Here it is shown how the biaxial strain in the (001) plane can be found at which the mean nearest-neighbour distance of Li2O (antifluorite) equals 2.01 Å to within 0.01 Å. Each run is a calculation with SevenNet-l3i5 in SevenNet 0.13.0. It should be kept in mind that runs are possible at 0, +1.2, +2.4 and +3.6 % and at no other settings.

First, the calculation is run at +3.6 %, giving 2.06 Å. The result obtained so far is too high. This can be corrected by using the fact that stretching a crystal usually moves its atoms apart. On that basis +2.4 % is chosen, giving 2.04 Å. The target has not yet been reached, although the last step went the right way. A run further on, at +1.2 %, gives 2.03 Å. Moving in the same direction as before, the next run is made at 0 %. This is done because the last step went the right way but not far enough. It gives 2.01 Å. The result is close enough to the target, 2.01 Å, and no further runs are needed. In total, four runs were made.